Among 9 crystals of space group P-6m2 that contain sulfur, we seek one whose formation energy equals −1.0908 eV/atom within 0.0300 eV/atom, evaluating the candidates one after another with rev-vdW-DF2 in VASP.

For each candidate, the mean atomic mass is already available, as shown in the following table.

| candidate | mean atomic mass (u) |
|---|---|
| NbPtSe2S2 | 85.01 |
| MgCdS2 | 50.21 |
| SnTeS | 92.79 |
| TaWSe2S2 | 97.81 |
| TaSnTe2S2 | 103.16 |
| V2WMoS8 | 53.18 |
| NbReS4 | 67.89 |
| HfWMo2S8 | 67.56 |
| MnTeS | 71.53 |

For crystals of space group P-6m2 that contain sulfur, earlier results indicate that the formation energy is mostly higher where the mean atomic mass is higher, and the search made use of this.

1. The search starts with TaSnTe2S2, for which the formation energy is −0.2842 eV/atom.
2. This is too high, so a crystal with a lower mean atomic mass comes next: HfWMo2S8, whose mean atomic mass is 67.56 u. It gives −1.0818 eV/atom.

This is the crystal that was sought, and the search ends here.